**Which of the crystals that contain vanadium has the wanted Young's modulus**

Out of 10 crystals that contain vanadium, I wanted one whose Young's modulus came to 324 GPa within 9 GPa. I ran PET-OMat-S calculations in UPET, one candidate after another.

The table below lists the formation energy of each candidate, taken from earlier calculations.

```
candidate  structure  formation energy (eV/atom)
VAlC2         P6_3mc                      0.1179
V7Fe6           R-3m                     -0.1235
V3Cr3Ga2        Pmm2                     -0.1128
Hf3VB4            Pm                     -0.7022
V2Cu3Ir3       P-4m2                     -0.1332
Zr3VN4          Cmmm                     -1.5613
VWN2            Imm2                     -0.8217
NbV3Si3Ge         Pm                     -0.2730
VSi2          P6_422                     -0.4816
ScVAs2          R-3m                     -0.7537
```

In earlier results for crystals that contain vanadium, the Young's modulus was mostly lower when the formation energy was higher, which I used to pick the next candidate. The first candidate was NbV3Si3Ge, and its Young's modulus came out as 168 GPa. The result was below the target, so the next candidate needed a lower formation energy. I chose VWN2 (-0.8217 eV/atom), which gave 529 GPa. A linear estimate from the previous two results put the target at a formation energy near -0.5101 eV/atom. Next was VSi2, whose formation energy of -0.4816 eV/atom was the closest left, and it came out at 320 GPa. That was within the tolerance of the target, so this crystal was the one I was looking for.